Among 14 crystals of space group P-6m2, one with a Young's modulus of 103.8 GPa, within 9.0 GPa, is sought. Calculations use PET-OMat-S in UPET, one candidate per run. Earlier calculations provide the following mean nearest-neighbour distances for the candidates.

\begin{tabular}{lr}
\hline
candidate & mean nearest-neighbour distance (Å) \\
\hline
ScVInC & 2.364 \\
Fe12SnPbBi2 & 2.554 \\
GaIn5N6 & 2.161 \\
CrFe3 & 2.429 \\
Ti4AlGeC2 & 2.293 \\
MgCd3 & 3.083 \\
AgAu2Sb & 2.803 \\
Zr3HfN4 & 2.288 \\
TaNbCo4 & 2.497 \\
Al7Co & 2.680 \\
Al2CuAg & 2.640 \\
Al2NiAg & 2.552 \\
Ti4P2IBr & 2.569 \\
Ti4SiGe & 2.600 \\
\hline
\end{tabular}

Earlier results for crystals of space group P-6m2 mostly pair a larger mean nearest-neighbour distance with a lower Young's modulus. The next candidate is chosen on that basis.

Candidate one, Ti4AlGeC2, yields 261.5 GPa. The value is too high. Al7Co, whose mean nearest-neighbour distance is larger at 2.680 Å, gives 31.1 GPa. Estimating linearly, the target corresponds to a mean nearest-neighbour distance of about 2.558 Å. Fe12SnPbBi2, at 2.554 Å, is run next and gives 108.0 GPa. With this result inside the tolerance, this crystal is the answer. The search ends.